### Searching crystals that contain lead for a wanted longitudinal speed of sound

We looked for a crystal among 13 crystals that contain lead whose longitudinal speed of sound is 3.043 km/s, within 0.100 km/s, calculating one candidate at a time using SevenNet-0 in SevenNet.

Below, each candidate is listed with its mean nearest-neighbour distance as found in earlier calculations.

\begin{tabular}{lrr}
\hline
candidate & structure & mean nearest-neighbour distance (Å) \\
\hline
Cs2CdPbBrCl5 & Pmmm & 2.95 \\
Cs4SnPb3F12 & Im-3m & 2.63 \\
BaSrTiPbO6 & Pmm2 & 2.13 \\
CaPbB4C4 & I422 & 1.79 \\
SnPb2Te2Se & Imm2 & 3.06 \\
HfTiPb2O6 & Fm-3m & 2.17 \\
Sc2SnPbO6 & R3 & 2.12 \\
Ti4Pb2ClO9F & Cm & 2.02 \\
SiPbO4 & F-43m & 1.69 \\
Zn2SnPbAs4 & Ama2 & 2.56 \\
Pb4Se3S & Pm-3m & 3.08 \\
CaHf2PbO6 & Amm2 & 2.13 \\
CdPbO3 & R-3 & 2.20 \\
\hline
\end{tabular}

For crystals that contain lead, previous calculations suggest a simple rule: where the mean nearest-neighbour distance is larger, the longitudinal speed of sound is mostly lower. The next candidate is picked accordingly.

Starting with Cs4SnPb3F12, the calculated longitudinal speed of sound is 3.370 km/s. Above the target, so the search turns to a larger mean nearest-neighbour distance. For SnPb2Te2Se, with a mean nearest-neighbour distance of 3.06 Å, the result is 2.807 km/s. A linear estimate from the last two results points to a mean nearest-neighbour distance near 2.88 Å. The closest remaining candidate is Cs2CdPbBrCl5, at 2.95 Å, which yields 2.990 km/s. That matches the target of 3.043 km/s, and the search ends with this crystal.